Finding the strain along [1-100] under uniaxial stress that gives SiC (P-6m2) a chosen band gap

Our target is a band gap of 2.462 eV for SiC (P-6m2), within 0.010 eV. We vary the strain along [1-100] under uniaxial stress and calculate each setting with HSE06 in PySCF 2.15.1. All structures here are relaxed beforehand with r2SCAN+rVV10. Runs are available at -2, -1, 0, +1 and +2 % and at no other setting, so the answer must be one of these.

The first run, at 0 %, gives 2.557 eV. The value lies above the target. A single run gives no direction, so we add a second run at -1 %, which gives 2.582 eV. This step takes us further from the target, so we try +1 % on the opposite side. It gives 2.491 eV. A straight line through the last two runs reaches the target at about +1.6 %. The nearest available setting is +2 %, which gives 2.426 eV. The target, 2.462 eV, lies between the results for +1 % and +2 %, but neither is within the tolerance. The closest is +1 %, with 2.491 eV. A straight line between the two results reaches the target at about +1.4 %.

The following table gathers each of these runs in the sequence we performed them.

| strain (%) | band gap (eV) |
|---|---|
| 0 | 2.557 |
| -1 | 2.582 |
| 1 | 2.491 |
| 2 | 2.426 |